The formation energy of crystals that contain lanthanum and the search for a match

There are 12 crystals that contain lanthanum to choose from. We want one with a formation energy of -3.49 eV/atom, give or take 0.10 eV/atom. Each candidate is calculated in turn with r2SCAN in VASP.

Past calculations have worked out the mean nearest-neighbour distance for each of these crystals. The table below collects them.

| candidate | structure | mean nearest-neighbour distance (Å) |
|---|---|---|
| CsLaPb2O6 | P4/mmm | 2.307 |
| La3In4BiO12 | Pm | 2.204 |
| La2TiVO6 | Fm-3m | 2.113 |
| LaZnNi | P-62m | 2.744 |
| NaLa2FeO6 | R-3 | 1.995 |
| La2MgSiO6 | R-3 | 1.961 |
| LaGaO3 | cubic perovskite | 2.102 |
| La2HfSe2N2 | P-6m2 | 2.525 |
| LaBi3 | Cu3Au type | 3.541 |
| La5In3 | P6_3/mcm | 3.343 |
| LaTe | rock salt | 3.246 |
| Ca2La | cubic Laves | 3.815 |

A rule of thumb guides the next pick. In earlier results for crystals that contain lanthanum, those with a larger mean nearest-neighbour distance mostly have a higher formation energy.

The search begins with La5In3. The calculation gives -0.49 eV/atom.

To bring the value down, we need a smaller mean nearest-neighbour distance. La2MgSiO6 has 1.961 Å and gives -3.50 eV/atom.

So the search has found its crystal. It took two runs.